### Locating the share of As replaced by P at which InAs (zinc blende) reaches a set lattice parameter a

Find the share of As replaced by P for which the lattice parameter a of InAs (zinc blende) is 6.04 Å, to within 0.01 Å. The lattice parameter a comes from PBEsol calculations in VASP 6.6.1. The available settings are 0, 25, 50, 75 and 100 %. There are no runs at any other setting.

The first calculation, at 0 %, yields 6.09 Å.

We started at one end of the settings and landed too high. So the search continues on the only side left, with 25 %, giving 6.04 Å.

This lies within the tolerance of the target, and the search is done.